### Matching a required electron affinity within films with (110) faces

For 13 films with (110) faces, the electron affinity is computed one by one with PBE+D3 using CP2K 2026.2, until a value of 3.866 eV within 0.100 eV is found. The geometries used here had been relaxed with PBEsol. In the following table, the band gap known from earlier calculations is shown for each candidate.

```
candidate,crystal structure,film,band gap (eV)
Cd2Ge2As3P(110),–,"8 Å, P at the surface",0.70
CdGeAs2(110),–,"8 Å, As at the surface",0.61
KHS(110),P2_1/m,9.5 Å,3.23
Na2BrCl(110),P4/mmm,11.5 Å,4.66
Al2GaN3(110),–,"9 Å, Ga at the surface",0.40
SnSiO4(110),C222_1,10.2 Å,2.47
AlN(110),–,"9 Å, Al at the surface",1.10
GaP(110),zinc blende,9.6 Å,0.95
MgZnO2(110),P4/mmm,10.6 Å,1.31
RbK2Cl3(110),I4/mmm,12.7 Å,4.97
Cs2RbI3(110),I4/mmm,11.3 Å,3.81
Cd2Ge2BiAs3(110),–,"8 Å, Bi at the surface",0.38
Cd2Ge2As3N(110),–,"8 Å, N at the surface",0.56
```

Earlier results for films with (110) faces show that a larger band gap mostly goes with a smaller electron affinity. This is used to guide the choice of candidates.

1. The first candidate is KHS(110), and its electron affinity comes out as 1.351 eV.
2. The value falls short of the target. Next, Cd2Ge2BiAs3(110) is chosen for its smaller band gap (0.38 eV), and 3.913 eV is obtained.

The search is ended here, since this crystal is the one sought. It was found after two runs.